Using the unnamed code with r2SCAN, we calculate the density of 12 crystals of space group P6/mmm one at a time until one comes within 0.300 g/cm³ of 7.253 g/cm³.

We already know the mean atomic mass of each candidate, collected in the table below.

| candidate | mean atomic mass (u) |
|---|---|
| S | 32.06 |
| TlBi2 | 207.45 |
| TiB2 | 23.16 |
| Cd2S | 85.63 |
| CdO2 | 48.14 |
| MgB2 | 15.31 |
| Bi | 208.98 |
| W | 183.84 |
| Pb | 207.20 |
| ZrCo3B2 | 48.27 |
| Te | 127.60 |
| MoSb2 | 113.16 |

The choice is guided by earlier results for crystals of space group P6/mmm: those whose mean atomic mass is higher mostly have a density that is higher. The search opens with TlBi2, and its density is 10.789 g/cm³. Too high, so a lower mean atomic mass is called for. The next choice is Te, at 127.60 u, and it yields 7.241 g/cm³. That settles it: this is the crystal the search set out to find.